This entry records a search among 12 crystals that contain iodine for one with a band gap of 0.48 eV, within 0.10 eV. Candidates are calculated one after another with PBE, using Quantum ESPRESSO 7.5.

Earlier calculations give the following formation energy for the candidates:

| candidate | structure | formation energy (eV/atom) |
|---|---|---|
| Ba2I2O | Ibam | -2.284 |
| CuAuI2 | P3m1 | -0.123 |
| MgHf2IN3 | P4/mmm | -1.251 |
| Ag6TeSI2 | C2 | -0.123 |
| CuAgHgI4 | P222 | -0.367 |
| BaSr3I4O2 | Cm | -2.251 |
| NaAg4I5 | C2/m | -0.493 |
| TlAgI2 | P4/mmm | -0.342 |
| Na4H3I | Pm-3m | -0.280 |
| Cu3I2Br | Cc | -0.257 |
| Pb2SbI | P4/mmm | -0.163 |
| Cu2HgI4 | I-42m | -0.335 |

Among crystals that contain iodine, a higher formation energy has mostly gone with a smaller band gap in earlier results. The search uses this to pick the next candidate.

The search starts with Ba2I2O, which gives 3.09 eV.

This is too high, so a crystal with a higher formation energy is tried next: CuAgHgI4, whose formation energy is -0.367 eV/atom. It gives 0.56 eV.

This is the crystal being sought, so the search ends here.